Task: find the thickness of a film with (11-20) faces at which the minimum direct gap of MgZn3S4 (P3m1) reaches 3.40 eV, within 0.02 eV. Calculations use RPBE in SIESTA 5.4.2. All structures were first relaxed with PBEsol and then used as input. Runs can only be made at the following settings: 3.8, 5.7, 7.7 and 9.6 Å.

Run 1 at 9.6 Å: 3.26 eV. With 7.7 Å, the next run gives 3.35 eV. This follows from the first run, which used the outermost setting and returned a value that was too low, so only one side of the range was left to search. Correct direction, insufficient step. Continuing to 5.7 Å gives 3.41 eV. The search ends here, since the result is close enough to the target. Total: three runs.